Selecting a crystal from crystals that contain sulfur by its density

We search 12 crystals that contain sulfur for a crystal with a density of 4.3 g/cm³, accepting deviations up to 0.1 g/cm³. Each candidate is calculated separately with SevenNet-l3i5 in SevenNet.

To guide the search, we use the mean atomic mass, which is known for each candidate and is shown below.

| candidate | mean atomic mass (u) |
|---|---|
| ZnCd5Se3S3 (P3m1) | 80.0 |
| FeSbS (P2_1/c) | 69.9 |
| Mg4Te2SeS (P4/mmm) | 57.9 |
| Al2Hg3S6 (R3) | 77.1 |
| Sn2SeS (P4/mmm) | 87.1 |
| MnS (NiAs type) | 43.5 |
| Mg2Cu2SeS3 (P3m1) | 43.9 |
| BeCd5Se3S3 (P3m1) | 75.3 |
| K2Pb2CS (P3m1) | 89.4 |
| NiMo6S8 (R-3) | 59.4 |
| TaNb5S4O4 (Pm) | 59.8 |
| Pb6Se5S (C2/m) | 139.2 |

Earlier results for crystals that contain sulfur show that those with a higher mean atomic mass mostly also have a higher density, and this guides the choice of the next candidate.

The first candidate is Sn2SeS, for which the density comes out as 5.5 g/cm³.

This is too high, so the next candidate should have a lower mean atomic mass. We choose TaNb5S4O4, whose mean atomic mass is 59.8 u, and obtain 5.7 g/cm³.

The result for TaNb5S4O4 moved away from the target, contrary to the rule of thumb, so the mean atomic mass is evidently not the only factor. The search continues nonetheless. Since the result lies above the target, we turn to a crystal with a lower mean atomic mass, namely MnS at 43.5 u. It gives 4.3 g/cm³.

This crystal thus meets the target within the tolerance, which concludes the search after three runs.